At which biaxial strain in the (001) plane the Fermi velocity of HfN (zinc blende) comes to 7.499 ×10⁵ m/s, within 0.009 ×10⁵ m/s, is settled here by calculations with PBEsol in VASP 6.6.1. Within this work, runs are possible at -2.4, -1.2, 0, +1.2 and +2.4 % and at no other settings.

With +2.4 % as the first setting, the result is 7.356 ×10⁵ m/s. Because the opening run already used the outermost setting and came out too low, the search could move in one direction only. The next run used +1.2 %, with the result 7.410 ×10⁵ m/s. The last two runs, joined by a straight line, place the target at about −0.8 %. At −1.2 %, the nearest setting to that, the result is 7.503 ×10⁵ m/s. With this value inside the tolerance, the search is complete after three runs.